The phonon-limited resistivity at 300 K of TiSi2 (Fddd) as a function of pressure

I now ask what pressure brings the phonon-limited resistivity at 300 K of TiSi2 (Fddd) to 10.38 μΩ cm, allowing a tolerance of 0.07 μΩ cm. To find out, I carried out a series of PBEsol calculations in the unnamed code. Calculations are available only at the following settings: 0, 2, 4 and 6 GPa.

The first run, at 0 GPa, gives 10.88 μΩ cm. I began at one end of the range of settings, and the result there was too high. All remaining candidates lie on the opposite side, so the second run uses 4 GPa. It gives 9.93 μΩ cm. A linear estimate from the last two results places the target near 2.1 GPa. I therefore ran at 2 GPa, the closest setting available, which gives 10.38 μΩ cm. That is close enough to 10.38 μΩ cm, and the search is complete.